The transverse strain of Co2RuSi6 (P-3m1) was to be brought to 0.62 %, within 0.10 %, by choice of the strain along [0001] under uniaxial stress. The runs used PBEsol in Quantum ESPRESSO 7.5. Runs were possible only at the following settings: -3, -1.5, +1.5 and +3 %.

At +1.5 %, the first run gave -0.51 %. The result up to this point was too low, and a crystal that is stretched in one direction usually shrinks across it. The search therefore went on with -3 %, which gave 1.11 %.

The last two runs, joined by a straight line, met the target near -1.6 %. The next run used -1.5 %, as near as was available, and gave 0.55 %. The value lay within the tolerance, which ended the search.